At which thickness of a film with (10-10) faces does the density of states near the Fermi level of NiAs (NiAs type) come to 0.585 states/eV per atom, within 0.004 states/eV per atom? This is answered with calculations using PBEsol in CP2K 2026.2. All structures used here had first been relaxed with r2SCAN. At settings other than 6.2, 9.4, 12.5 and 15.6 Å, no runs could be done.

Starting at 6.2 Å gives a value of 0.844 states/eV per atom. With the first run at the limit of the range and its value too high, only the settings on the far side were left to try. 12.5 Å came next and gave 0.596 states/eV per atom.

The last step went the right way but not far enough, so the next run is at 15.6 Å, further on. It gives 0.585 states/eV per atom. The difference from the target is within the tolerance, and the search was complete after three runs.